At what share of P replaced by N does the Debye temperature of Al3Ga2InP6 (Cm) reach 604.01 K, within 9.00 K? Calculations with PET-MAD-S 1.6 in UPET answer this. We may pick from 0, 16.7, 66.7 and 83.3 %. No other setting can be run.

The first run, at 0 %, gives 428.16 K. The first run used the setting at one end of the range. Its result was too low. Only settings on one side remain, so 66.7 % comes next. It gives 549.51 K. Draw a straight line through the last two results. It hits the target at about 97 %. We run the nearest setting, 83.3 %, and get 606.48 K. Close enough. The target of 604.01 K is reached, and the search ends after three runs.